We look for a crystal with a density of states near the Fermi level of 0.239 states/eV per atom, within 0.030 states/eV per atom. There are 15 films that contain tantalum to choose from. Each candidate is calculated on its own, with PBEsol in VASP 6.6.1. Here is the mean nearest-neighbour distance for each candidate, taken from earlier calculations.

| candidate | crystal structure | film | mean nearest-neighbour distance (Å) |
|---|---|---|---|
| Ta2CN(11-20) | P3m1 | 4.8 Å | 2.0136 |
| Ta2NiPdB4(001) | – | 8 Å, Pd at the surface | 1.9780 |
| TaSiAs(100) | P4/nmm | 7.0 Å | 2.5593 |
| TaC(110) | zinc blende | 8.5 Å | 2.0328 |
| TiTaNbC3(110) | I4mm | 8.8 Å | 2.1053 |
| Ti3Ta2(0001) | – | 12 Å, Ta at the surface | 2.8434 |
| TaN(10-10) | NiAs type | 7.7 Å | 2.1378 |
| Ta2N(110) | I4_1/amd | 7.7 Å | 2.0589 |
| TaNbN2(100) | Imm2 | 8.8 Å | 2.1404 |
| Ta3Ru(110) | P4/mmm | 4.5 Å | 2.5789 |
| TiTaAl3Co(010) | Amm2 | 7.5 Å | 2.5231 |
| Ta2AsP(010) | Imm2 | 8.5 Å | 2.5120 |
| HfTaC2(11-20) | R-3m | 8.0 Å | 2.1614 |
| TaAlCo2(110) | P4/mmm | 5.9 Å | 2.4894 |
| TaAlSiC(11-20) | R3m | 7.6 Å | 2.1335 |

Among films that contain tantalum, the density of states near the Fermi level is mostly higher where the mean nearest-neighbour distance is larger. This is known from earlier results. We choose candidates with it in mind.

1. For HfTaC2(11-20), the first candidate, the density of states near the Fermi level is 0.277 states/eV per atom.
2. This is too high. So we pick a crystal with a smaller mean nearest-neighbour distance: TaAlSiC(11-20), with 2.1335 Å. It gives 0.228 states/eV per atom.

This is the crystal we were looking for.